The goal was to identify which of 9 crystals of the NiAs type has a lattice parameter c of 5.303 Å to within 0.060 Å. For this purpose, the lattice parameter c was calculated with RPBE in SIESTA, one candidate after another.

The mean atomic mass of each candidate is already known and is listed in the following table.

| candidate | mean atomic mass (u) |
|---|---|
| VN | 32.5 |
| ZrC | 51.6 |
| LiAu | 102.0 |
| SiC | 20.0 |
| NiSi | 43.4 |
| NbP | 61.9 |
| GaAs | 72.3 |
| NbN | 53.5 |
| HfN | 96.2 |

For crystals of the NiAs type, a higher mean atomic mass has mostly been found alongside a larger lattice parameter c in earlier results, which informed the order in which candidates were examined.

We began with GaAs, for which the calculation yields 6.444 Å. The value exceeds the target, and we therefore selected SiC, whose mean atomic mass of 20.0 u is lower. Its calculation gives 4.794 Å. A straight line through the last two results puts the target at a mean atomic mass of about 36.1 u. Of those left, VN comes nearest (32.5 u), and it gives 5.331 Å. This crystal is therefore the one sought, and the search ended after three runs.